Among 11 crystals that contain arsenic, I searched for a transverse speed of sound of 3.033 km/s within 0.050 km/s, running PBE+D3(BJ) in CP2K for one candidate at a time.

For reference, here is the volume per atom of every candidate, taken from earlier calculations:

```
candidate	structure	volume per atom (Å³)
Ga4As3P	P-43m	22.4
InAs	rock salt	22.9
In4AsP3	P-43m	26.5
AlAs	Pa-3	20.9
Al4SbAs3	Pmm2	24.3
In3As2N	I-4m2	23.9
LiZnAs	half-Heusler	16.9
Al3As2N	I-4m2	17.7
AlGaSbAs	R3m	26.0
Al4SbAs2P	Pm	23.6
In3AsP2	P3m1	26.7
```

In crystals that contain arsenic, the volume per atom and transverse speed of sound have mostly moved in opposite directions in earlier results: a larger volume per atom, a lower transverse speed of sound. That is used to pick the next candidate.

The calculated transverse speed of sound of In3AsP2, the first candidate, is 2.409 km/s.

Below target, so the next candidate has a smaller volume per atom: InAs at 22.9 Å³. It gives 2.037 km/s.

The rule of thumb fails for InAs: its result is further from the target, so volume per atom is not all that counts. Since the value is too low, a smaller volume per atom is needed. LiZnAs, with 16.9 Å³, gives 3.065 km/s.

This crystal meets the target within the tolerance. Total: three runs.